Calculations with PBE+D3(BJ) in Quantum ESPRESSO 7.5, one candidate at a time, are to find which of 11 crystals that contain cadmium has a bulk modulus of 134.81 GPa within 3.00 GPa. Earlier calculations supply the volume per atom of the candidates, which the table below collects.

| candidate | volume per atom (Å³) |
|---|---|
| CdGeBr6 (R3) | 29.459 |
| RbCdBr3 (cubic perovskite) | 33.347 |
| CdCl2 (CdI2 type) | 25.015 |
| CdO (rock salt) | 13.297 |
| CdSnBr6 (R3) | 31.213 |
| CdO (P4_2/mnm) | 17.358 |
| Mg2CdCl6 (P-31m) | 23.176 |
| Cd2I3Cl (R-3m) | 33.669 |
| CdO (zinc blende) | 16.673 |
| MgCd2Cl6 (P-31m) | 24.146 |
| MgCdCl4 (P2/m) | 23.805 |

Among crystals that contain cadmium, a larger volume per atom has mostly come with a lower bulk modulus in earlier results, which guides the selection.

1. The calculation for CdO (P4_2/mnm), taken first, yields 81.98 GPa.
2. The result is too low, which points to a smaller volume per atom. The next candidate is therefore CdO (rock salt), with a volume per atom of 13.297 Å³, and it gives 135.87 GPa.

The search ends with CdO (rock salt), whose value of 135.87 GPa meets the target, after two runs.